Which crystal has an electron affinity of 5.0 eV, within 0.1 eV? There are 13 films with (11-20) faces to choose from. We calculate the electron affinity for one at a time, with LDA in CP2K.

We already know the band gap of every candidate from earlier calculations. The values are as follows.

| candidate | crystal structure | film | band gap (eV) |
|---|---|---|---|
| GePbTe2(11-20) | – | 8 Å, Pb at the surface | 0.488 |
| YAgSe2(11-20) | P3m1 | 8.3 Å | 1.621 |
| Cd2HgTe2Se(11-20) | P3m1 | 4.5 Å | 1.811 |
| Si5Ge(11-20) | P3m1 | 3.9 Å, H-capped | 2.133 |
| GaAlN2(11-20) | P3m1 | 7.9 Å | 2.222 |
| ZnCdTe2(11-20) | P3m1 | 6.6 Å | 1.912 |
| Zn5Cd3Hg2O10(11-20) | – | 8 Å, Hg at the surface | 1.027 |
| CdHgSeS(11-20) | R3m | 8.4 Å | 0.987 |
| AlInAs2(11-20) | P3m1 | 10.4 Å | 1.199 |
| MgSnN2(11-20) | R3m | 6.8 Å | 0.394 |
| LaYO3(11-20) | P3m1 | 3.8 Å | 2.833 |
| Hg2TeS(11-20) | R3m | 8.8 Å | 0.686 |
| Cd2SeS(11-20) | P3m1 | 8.4 Å | 1.669 |

What do earlier results tell us? For films with (11-20) faces, the electron affinity is mostly smaller when the band gap is larger. We pick candidates with this in mind.

First we calculate ZnCdTe2(11-20). This gives 3.7 eV. The result lies below the target. So we turn to CdHgSeS(11-20), which has a smaller band gap of 0.987 eV. Its value is 4.7 eV. A straight line through the last two results puts the target at a band gap of about 0.710 eV. Of the crystals left, Hg2TeS(11-20) comes nearest, with 0.686 eV. It gives 4.6 eV. For Hg2TeS(11-20) the value moved the wrong way. The rule of thumb fails here. The band gap alone does not decide the result. We continue. We are too low. A crystal with a smaller band gap should help. MgSnN2(11-20) has 0.394 eV and gives 5.0 eV. With 5.0 eV, MgSnN2(11-20) meets the target. The search is over after four runs.